Among 10 films with (11-20) faces, we search for an ionisation energy of 5.397 eV, with a tolerance of 0.050 eV. The ionisation energy is calculated for one candidate after another, with WC in SIESTA. The structures used here come from an earlier relaxation with PBE.

We already have the band gap for each candidate from earlier calculations. Here they are.

```
candidate	crystal structure	film	band gap (eV)
AlInBAs3(11-20)	P3m1	5.9 Å	0.28
Ga2AsP(11-20)	R3m	4.0 Å	1.84
Si4Ge2SnC3(11-20)	R3m	3.5 Å	0.57
MgZnO2(11-20)	P3m1	9.9 Å	2.09
Si5Ge(11-20)	P3m1	5.9 Å, H-capped	1.44
AlBSbAs(11-20)	R3m	7.8 Å	0.32
Ba2ScTaS6(11-20)	R-3	14.1 Å	0.86
Li2TaNbO6(11-20)	R-3	5.2 Å	3.52
CsK3Cl4(11-20)	R-3m	11.6 Å	4.58
ZnCdTe2(11-20)	P3m1	4.5 Å	2.66
```

The choice was guided by earlier results for films with (11-20) faces. In that group, those with a larger band gap mostly have a higher ionisation energy. The search begins with MgZnO2(11-20). Its ionisation energy is 5.550 eV. Since the result is too high, we look for a smaller band gap. Ga2AsP(11-20) has 1.84 eV. Its result is 5.395 eV. It meets the target within the tolerance. The search needed two runs to find this crystal.